Which of 10 crystals that contain oxygen has a density of 5.80 g/cm³, to within 0.10 g/cm³? Each candidate is calculated in turn with PET-MAD-S 1.6 in UPET 0.3.1.

The mean atomic mass of each candidate is already known and is listed below.

| candidate | structure | mean atomic mass (u) |
|---|---|---|
| MoO3 | P6/mmm | 35.99 |
| ZrHfTiPb3O9 | P3m1 | 72.21 |
| GeSnO3 | cubic perovskite | 47.87 |
| Ba2SiO4 | Pnma | 52.39 |
| SrNbO3 | cubic perovskite | 45.70 |
| Al2O3 | Pna2_1 | 20.39 |
| Ti2GeO6 | C2 | 29.37 |
| AgBO2 | I-42d | 37.67 |
| LiInO | P4/mmm | 45.92 |
| W2MoO9 | P-3m1 | 50.64 |

Earlier results for crystals that contain oxygen show that those with a higher mean atomic mass mostly have a higher density, which guides the choice of candidate.

The search starts with ZrHfTiPb3O9, which gives 8.69 g/cm³. As the result is too high, the search moves to a lower mean atomic mass, choosing GeSnO3 (47.87 u). This gives 6.14 g/cm³. A straight line through the last two results puts the target at a mean atomic mass of about 44.62 u. Of the candidates left, SrNbO3 comes nearest (45.70 u), and it gives 5.76 g/cm³. With this result the crystal sought has been found, and the search ends.